Search among 11 crystals of space group I-42m that contain oxygen for a band gap of 3.66 eV, tolerance 0.08 eV. Method: r2SCAN in the unnamed plane-wave code, one candidate per run.

From earlier calculations, the formation energy of every candidate is known. It is listed below.

<table>
<tr><th>candidate</th><th>formation energy (eV/atom)</th></tr>
<tr><td>Na3NbO8</td><td>-1.4577</td></tr>
<tr><td>KScHf2O6</td><td>-3.3648</td></tr>
<tr><td>LaYGa2O6</td><td>-2.9291</td></tr>
<tr><td>Hf3SnO8</td><td>-3.2512</td></tr>
<tr><td>Zr3SnO8</td><td>-3.2242</td></tr>
<tr><td>Be3CdO4</td><td>-2.3096</td></tr>
<tr><td>KLaHf2O6</td><td>-3.5242</td></tr>
<tr><td>Na3BiO4</td><td>-1.3883</td></tr>
<tr><td>SrZrAl2O6</td><td>-3.3012</td></tr>
<tr><td>BaCaSn2O6</td><td>-2.4274</td></tr>
<tr><td>Rb3NbO8</td><td>-1.5303</td></tr>
</table>

Earlier results on crystals of space group I-42m that contain oxygen are used here. In that group, the band gap is mostly smaller where the formation energy is higher.

First candidate: SrZrAl2O6. Its band gap is 3.28 eV.

Too low. We choose KLaHf2O6, with a lower formation energy of -3.5242 eV/atom. It gives 4.57 eV.

By a straight line through the last two results, the target lies near -3.3669 eV/atom in formation energy. KScHf2O6 is closest at -3.3648 eV/atom. It gives 3.63 eV.

The target was 3.66 eV. This crystal meets it, so the search stops.